We look for the strain along [0001] under uniaxial stress at which MnZnSO (P3m1) has a volume per atom of 16.97 Å³, within 0.01 Å³, and run SevenNet-l3i5 calculations in SevenNet 0.13.0 to find it. The workflow accepts only -2.25, -1.5, -0.75 and 0 % as settings, so the answer has to come from this list.

At 0 %, the first calculation yields 17.03 Å³. The current value is too high. Physics tells us that stretching a crystal usually gives it more volume. On that basis we pick −1.5 % next and get 16.90 Å³. The linear estimate from the last two runs points to about −0.69 %, so we run the nearest setting, −0.75 %, and get 16.97 Å³. This meets the target of 16.97 Å³ within the tolerance, which ends the search after three runs.